## Finding the biaxial strain in the (110) plane at which Si (diamond) reaches a wanted volume per atom

Using DFTB+ with SCC-DFTB, we search for the biaxial strain in the (110) plane at which the volume per atom of Si (diamond) equals 20.809 Å³, allowing 0.040 Å³. Runs can be performed at -1.5, -0.75, 0, +0.75 and +1.5 %, but not at any intermediate setting.

At 0 %, the first result is 20.338 Å³. Given that stretching a crystal usually gives it more volume, we step from a result that is too low to +1.5 %. There we find 20.788 Å³. The result falls within the tolerance, and no further runs are needed.